**Finding the biaxial strain in the (001) plane that gives IrRe3 (I4/mmm) a chosen strain normal to the plane**

For IrRe3 (I4/mmm), we look for the biaxial strain in the (001) plane that gives a strain normal to the plane of 1.02 % within 0.20 %. The strain normal to the plane is calculated with PBE, using SIESTA. For this question, the set of allowed settings is fixed: -2, -1, +1 and +2 %.

The first run, at +1 %, gives -0.89 %. At this point the result is too low. It is known that a crystal that is stretched in a plane usually gets thinner across it. Applying this, the next setting is -2 %, and the run gives 1.76 %.

A linear estimate from the last two runs puts the target near -1.2 %. We use the closest available setting, -1 %. It gives 0.90 %. This is within the tolerance, so the search ends.

Here are all the runs from the steps above, in the order in which they were made.

| strain (%) | normal strain (%) |
|---|---|
| 1 | -0.89 |
| -2 | 1.76 |
| -1 | 0.90 |